We screened 11 crystals of three elements for a volume per atom of 11.42 Å³, within 0.50 Å³, by calculating one candidate at a time with PBE in VASP.

Each candidate is listed below together with its known mean atomic mass.

<table>
<tr><th>candidate</th><th>structure</th><th>mean atomic mass (u)</th></tr>
<tr><td>Al5NiCu4</td><td>C2/m</td><td>44.8</td></tr>
<tr><td>NaSbO3</td><td>R-3</td><td>38.5</td></tr>
<tr><td>CrW2B2</td><td>Pnnm</td><td>88.3</td></tr>
<tr><td>Al2InP3</td><td>Pmm2</td><td>43.6</td></tr>
<tr><td>AlFePt2</td><td>P4/mmm</td><td>118.2</td></tr>
<tr><td>Mg2B2O5</td><td>P-1</td><td>16.7</td></tr>
<tr><td>NdCoHg4</td><td>P2_1/m</td><td>167.6</td></tr>
<tr><td>Ti2Co21B6</td><td>Fm-3m</td><td>48.2</td></tr>
<tr><td>In3Ag4Sn</td><td>Pmm2</td><td>111.8</td></tr>
<tr><td>LaAl7Au3</td><td>R-3c</td><td>83.5</td></tr>
<tr><td>In2Cd3Pt3</td><td>Pmm2</td><td>144.0</td></tr>
</table>

Candidates were chosen according to earlier findings for crystals of three elements, in which a higher mean atomic mass mostly accompanied a larger volume per atom.

First, 22.10 Å³ was obtained for In3Ag4Sn.

Since the value exceeded the target, the next candidate was chosen with a lower mean atomic mass. The calculation for Mg2B2O5 (16.7 u) yielded 9.79 Å³.

The last two results, joined by a straight line, pointed to a mean atomic mass of about 29.3 u. Among those left, NaSbO3 was closest at 38.5 u, and it gave 13.61 Å³.

The interval from 16.7 u to 38.5 u in mean atomic mass was indicated by the results and the search rule as the location of the wanted crystal. No untried candidate lay within it, so the search was closed. The closest computed value was that of Mg2B2O5, 9.79 Å³.